This search aimed to find the biaxial strain in the (010) plane that brings the static permittivity of SnSiO4 (Cmmm) to 13.17, within 0.05. All runs used PBEsol in VASP 6.6.1. The possible settings were -1.5, -0.75, 0, +0.75 and +1.5 %, and runs were restricted to these.

At 0 %, the first calculation gave 12.85.

Too low. With only one point the direction was unclear, so we ran a second calculation at +0.75 %, which gave 13.16. This was within the tolerance, so the search ended after two runs.